## Search of crystals that contain oxygen for a wanted maximum zone-centre phonon frequency without LO shift

It was to be found which of 9 crystals that contain oxygen reaches a maximum zone-centre phonon frequency without LO shift of 682.2 cm⁻¹, within 10.0 cm⁻¹. For this, the candidates were calculated one at a time with MACE-MPA-0, using MACE. Listed below is the mean nearest-neighbour distance of each candidate, taken from earlier calculations.

| candidate | mean nearest-neighbour distance (Å) |
|---|---|
| WGeO4 (P4/mmm) | 2.1367 |
| RbLaPdO3 (Imm2) | 2.2020 |
| BaTiO3 (Amm2) | 2.0700 |
| TaSn2BiO6 (P4/mmm) | 2.2323 |
| La4S3O3 (P2/m) | 2.5635 |
| SrPbO2 (P-3m1) | 2.5911 |
| Zr2CO (R-3m) | 2.3056 |
| MgTiO3 (R3c) | 1.9003 |
| MgGaInO4 (Imma) | 2.0424 |

The candidates were chosen with the help of earlier results for crystals that contain oxygen, in which a larger mean nearest-neighbour distance mostly goes together with a lower maximum zone-centre phonon frequency without LO shift.

First, MgTiO3 was calculated, with a result of 786.6 cm⁻¹. To bring the result down, BaTiO3 was taken next, as its mean nearest-neighbour distance of 2.0700 Å is larger. It gave 543.5 cm⁻¹. A linear estimate from the last two results places the target at a mean nearest-neighbour distance of about 1.9732 Å. The nearest remaining candidate is MgGaInO4, at 2.0424 Å, which gave 611.3 cm⁻¹. No crystal meeting the criteria was identified in three runs. A mean nearest-neighbour distance in the range 1.9003 Å to 2.0424 Å is indicated by the results and by the rule used for the search, but no candidate that has not yet been tried lies in that range. The best result, 611.3 cm⁻¹, was obtained for MgGaInO4.